Finding the strain along [100] under uniaxial stress that gives Ni9Sn2Sb (I4/mmm) a chosen transverse strain

The task is to find the strain along [100] under uniaxial stress at which Ni9Sn2Sb (I4/mmm) has a transverse strain of -0.523 %, within 0.100 %, using PBE in VASP. Calculations are available only at -3, -1.5, +1.5 and +3 %.

The search starts at -3 %, which gives 1.210 %. -1.5 % comes next and gives 0.585 %. It was chosen because the value so far is too high and a crystal that is stretched in one direction usually shrinks across it. Through the last two results, a straight line meets the target at about +1.2 %, so the next run is at +1.5 %. It gives -0.548 %. This meets the target of -0.523 % within the tolerance after three runs.